Finding the pressure at which YAlO3 (cubic perovskite) reaches a chosen minimum direct gap

At what pressure does the minimum direct gap of YAlO3 (cubic perovskite) come to 5.30 eV, within 0.01 eV? Calculations with G0W0@PBE in ABINIT 10.8.3 will settle this. The geometry of each crystal comes from an earlier relaxation with PBE. It is worth stating the constraint explicitly: the only settings available for runs are 0, 5, 10 and 15 GPa.

At 0 GPa, the starting point, the result is 5.25 eV.

The first run used a setting at one end of the available range, and its value came out too low. Only settings on one side remain, so the next run uses 5 GPa. It gives 5.30 eV. With this the target of 5.30 eV is reached within the tolerance, and the search ends after two runs.